This section finds the strain along [0001] under uniaxial stress that gives ZnO (wurtzite) a band gap of 1.149 eV. The tolerance is 0.005 eV. r2SCAN calculations in GPAW 26.7.0 are used. Relaxation of the structures was done earlier with PBE, not with the method used here. The available settings are -2, -1, 0, +1 and +2 %. No other settings can be run.

We start at +2 %. The result is 1.111 eV. The first run used a setting at one end of the range. Its result was too low. Only settings on one side remain, so the next run uses +1 %. It gives 1.137 eV.

The last step went the right way but not far enough. The next run is at 0 %. It gives 1.160 eV. The target of 1.149 eV lies between the results for 0 % and +1 %, which are neighbouring settings. Neither result is within the tolerance. The closest is 0 %, with 1.160 eV. A straight line between the two results reaches the target at about +0.5 %.